The target is a maximum zone-centre phonon frequency without LO shift of 284 cm⁻¹, within 20 cm⁻¹, among 10 crystals of space group P-4m2. The maximum zone-centre phonon frequency without LO shift is obtained for one candidate at a time from PBE calculations in Quantum ESPRESSO 7.5. The mean atomic mass of each candidate is already known and is listed below.

```
candidate  mean atomic mass (u)
HfSiC2                       58
Zn2SeS                       60
MoSiC2                       37
Cd2TeSe                     108
Hg2TeSe                     152
HfTiO4                       48
LuTaO4                       70
CdZnS2                       60
Zn2TeSe                      84
RbScCdN2                     54
```

Among crystals of space group P-4m2, a higher mean atomic mass has mostly gone with a lower maximum zone-centre phonon frequency without LO shift in earlier results, and the search makes use of this. Starting with Cd2TeSe, the calculation gives a maximum zone-centre phonon frequency without LO shift of 154 cm⁻¹. The result lies below the target. Moving to a lower mean atomic mass, the next candidate is Zn2TeSe, at 84 u, and it gives 184 cm⁻¹. With the value too low, Zn2SeS is chosen next for its lower mean atomic mass of 60 u. Its result is 271 cm⁻¹. The search is complete, since this crystal meets the target, 284 cm⁻¹.